The aim here is to find the strain along [001] under uniaxial stress at which MoTeS (Cm) attains a minimum direct gap of 0.922 eV, to within 0.007 eV. The minimum direct gap is computed with LDA in Quantum ESPRESSO 7.5. Before these calculations, the crystal structures had been relaxed with PBE+D3(BJ). It should be kept in mind that the calculations were restricted to 0, +1.5, +3 and +4.5 %.

Starting at 0 %, the result is 0.958 eV.

With the extreme setting already giving too high a value, the search can only proceed in one direction. The next run therefore uses +1.5 %, and the value it gives is 0.919 eV. That result is close enough to the target, so no further runs are needed. In total the search took two runs.